The task is to find the biaxial strain in the (11-20) plane at which InP (wurtzite) has a minimum direct gap of 0.73 eV, to within 0.01 eV. The calculations use WC in FLEUR. Before these calculations, the structures had been relaxed with PBEsol, which is not the method used for the values here. Our choice is restricted to -3, -2, -1 and 0 %, because these are the only settings at which a run can be done.

Our first calculation is at -2 %. It gives 0.70 eV. The result falls short of the target. To see which way to go, we make a second run at 0 %, giving 0.61 eV.

A linear estimate from the last two runs puts the target near -2.7 %. We run at -3 %, the closest available setting, and get 0.73 eV. This matches the target of 0.73 eV within the tolerance, so the search stops after three runs.